Picking a crystal by its density from crystals of three elements

Which of 12 crystals of three elements has a density of 7.495 g/cm³, within 0.300 g/cm³? I calculate the density with PBE in Quantum ESPRESSO, one candidate at a time.

I list the known mean atomic mass for each candidate here.

| candidate | mean atomic mass (u) |
|---|---|
| PdPtSi (P6_3/mmc) | 110 |
| Si2GeC (P3m1) | 35 |
| TiTaGe2 (P4/mmm) | 94 |
| RbIO4 (F-43m) | 46 |
| HgCdTe2 (P3m1) | 142 |
| LaGa2Pd (Cmmm) | 96 |
| ScNbO4 (P2/c) | 34 |
| Zr2HfO6 (P-3m1) | 51 |
| Ni3IrSi8 (P4/mmm) | 49 |
| HgSbSe2 (P3m1) | 120 |
| KVH3 (cubic perovskite) | 19 |
| MgCoO3 (R-3) | 26 |

Among crystals of three elements, earlier results show that a higher mean atomic mass mostly comes with a higher density. So I use the mean atomic mass to decide which candidate to try. I begin the search with Ni3IrSi8 and obtain 5.893 g/cm³. The result is below the target. I therefore choose TiTaGe2, with a higher mean atomic mass of 94 u, and get 9.413 g/cm³. I need a lower value, so I go to a crystal with a lower mean atomic mass. For Zr2HfO6, with 51 u, I get 7.603 g/cm³. This is the crystal I was after, which ends the search.